# Search among crystals with the antifluorite structure for a target minimum direct gap

The question addressed was which of 9 crystals with the antifluorite structure would have a minimum direct gap of 4.036 eV with a tolerance of 0.090 eV. Calculations with AM05 in VASP were performed on one candidate at a time. Previously calculated values of the volume per atom for the candidates were as follows.

| candidate | volume per atom (Å³) |
|---|---|
| K2Se | 38.00 |
| Na2Se | 26.40 |
| Li2S | 15.42 |
| Li2O | 8.19 |
| Rb2O | 25.91 |
| Li2Se | 17.92 |
| K2O | 21.88 |
| Mg2C | 13.33 |
| Rb2Se | 43.46 |

Earlier work on crystals with the antifluorite structure had shown a general tendency for a larger volume per atom to accompany a smaller minimum direct gap, and the search followed this tendency.

For Na2Se, the first candidate, the calculated minimum direct gap was 2.096 eV.

The value lay below the target, so the search moved to a smaller volume per atom. For Li2O, with 8.19 Å³, the calculation gave 5.319 eV.

By a linear estimate from the two latest results, the target corresponds to a volume per atom of about 15.44 Å³. The closest remaining candidate, Li2S at 15.42 Å³, yielded 4.254 eV.

A straight line through the last two results put the target at a volume per atom of about 16.90 Å³. Of the candidates left, Li2Se came nearest, at 17.92 Å³, and it gave 3.404 eV.

The search, which comprised four runs in total, did not produce the wanted crystal. Its guiding rule and the results obtained up to that point required a volume per atom from 15.42 Å³ to 17.92 Å³, and no remaining candidate met this condition. The nearest result, 4.254 eV, belonged to Li2S.